At which strain along [0001] under uniaxial stress does the volume per atom of CdZnS2 (R3m) reach 21.93 Å³, within 0.01 Å³? We answer this with calculations using Stillinger-Weber in LAMMPS 22 Jul 2025. The calculations can be done only at -2.4, -1.6, -0.8 and 0 %.

We begin with 0 %. This gives 22.16 Å³. The last result was too high. The next step follows from the fact that stretching a crystal usually gives it more volume. We therefore try −0.8 %. The run gives 22.07 Å³. By a straight line through the last two points, the target lies at about −2.04 %. We run at −2.4 %, the nearest setting. This gives 21.92 Å³. This value is close enough to the target. No further runs are needed.